The task is to find, among 8 crystals that contain niobium, one with a maximum zone-centre phonon frequency without LO shift of 643 cm⁻¹ ± 7 cm⁻¹. Candidates are calculated one after another with r2SCAN in the unnamed code.

The volume per atom of each candidate is known from earlier calculations and is listed in the table below.

```
candidate,structure,volume per atom (Å³)
BaCaNb2O6,P4/mmm,13.3
Nb2PbC,P6_3/mmc,16.6
NbB2,P6/mmm,9.2
CsKNb2O6,R3m,14.1
TaNb3,P4/mmm,18.0
Nb2GaC,P6_3/mmc,14.4
ScNbSn2O6,P4/mmm,13.3
Nb4GeC3,P-43m,16.3
```

A guide for the search comes from earlier results for crystals that contain niobium. Within this group, a larger volume per atom mostly goes with a lower maximum zone-centre phonon frequency without LO shift. We start with CsKNb2O6. Its maximum zone-centre phonon frequency without LO shift comes out as 857 cm⁻¹. Because the last result exceeds the target, TaNb3 is taken next for its larger volume per atom of 18.0 Å³. Its result is 213 cm⁻¹. Assuming a linear relation through the last two results, the target corresponds to a volume per atom of about 15.4 Å³. The remaining candidate closest to this is Nb4GeC3, with a volume per atom of 16.3 Å³, and it yields 621 cm⁻¹. The value is too low, so the search turns to a smaller volume per atom: Nb2GaC, at 14.4 Å³, gives 632 cm⁻¹. The search is concluded at this step. Given the rule that guided it and the values obtained, the volume per atom sought lies between 14.1 Å³ and 14.4 Å³. Among the candidates that have not been tried, there is none in this range. For comparison, the closest result was that of Nb2GaC, at 632 cm⁻¹, after four runs in total.